The question is which of 11 crystals that contain indium reaches a band gap of 1.001 eV, with a tolerance of 0.100 eV. r2SCAN calculations in VASP test one candidate at a time. The structures used here had earlier been relaxed with PBEsol.

Already available for each candidate is its mean atomic mass, as follows.

```
candidate,structure,mean atomic mass (u)
InB5N6,Cm,21.1
YScInN3,C2/m,48.5
InAgBi,Imm2,143.9
GaInBSb3,Imm2,93.4
Al5InN6,C2/m,27.8
GaIn3P4,R3m,67.3
Ga2In2SbP3,Cmm2,73.0
Al2In3P5,I-4m2,55.3
GaInN2,P-4m2,53.1
Mg2AlIn3O8,R-3m,39.1
TiIn,Imma,81.3
```

Within crystals that contain indium, mean atomic mass and band gap mostly move in opposite directions in earlier results, with a higher mean atomic mass giving a smaller band gap. This guides which candidate comes next. Calculated first, GaInBSb3 gives a band gap of 0.000 eV. The value falls short, so the next candidate has a lower mean atomic mass: GaIn3P4 (67.3 u), giving 0.936 eV. It is therefore the crystal that was sought, and no further candidates need checking.